The Fermi velocity of CdCoIrSi (P4mm) as a function of strain along [001] under uniaxial stress, and where it hits the target

At which strain along [001] under uniaxial stress does the Fermi velocity of CdCoIrSi (P4mm) reach 4.64 ×10⁵ m/s, within 0.01 ×10⁵ m/s? We answer this with PBEsol calculations in CP2K 2026.2. We can only run the calculations at -1, -0.5, 0, +0.5 and +1 %.

At 0 %, the first result is 4.59 ×10⁵ m/s. This falls short of the target. A second run at -1 % shows how the value responds, giving 4.68 ×10⁵ m/s. A linear estimate based on the last two runs gives -0.56 %. Next is -0.5 %, the closest available setting, with a result of 4.64 ×10⁵ m/s. That result is close enough to the target of 4.64 ×10⁵ m/s, and we stop after three runs.

The table below lists all runs described above, in the order in which they were made.

```
strain (%)  mean Fermi velocity (×10⁵ m/s)
0                                     4.59
-1                                    4.68
-0.5                                  4.64
```